Choosing the strain along [0001] under uniaxial stress for a target minimum direct gap in Al3InN4 (P3m1)

Our goal here: a minimum direct gap of 1.81 eV for Al3InN4 (P3m1), within 0.01 eV, by choosing the right strain along [0001] under uniaxial stress. All runs are done with revPBE in SIESTA. The geometries come from an earlier relaxation with PBEsol. Calculations are limited to this set: -3.6, -2.4, -1.2 and 0 %.

The first run, at 0 %, gives 1.60 eV. The first run used the setting at one end of the range, and its result was too low. That leaves only the settings on one side, so the next run uses −1.2 %, which gives 1.70 eV. The linear estimate from the last two runs is about −2.5 %. At −2.4 %, the nearest available setting, we get 1.80 eV. That is close enough to 1.81 eV, and the search ends after three runs.

All runs from this page are collected below, in the order in which they were done.

```
strain (%)  minimum direct gap (eV)
0                              1.60
−1.2                           1.70
−2.4                           1.80
```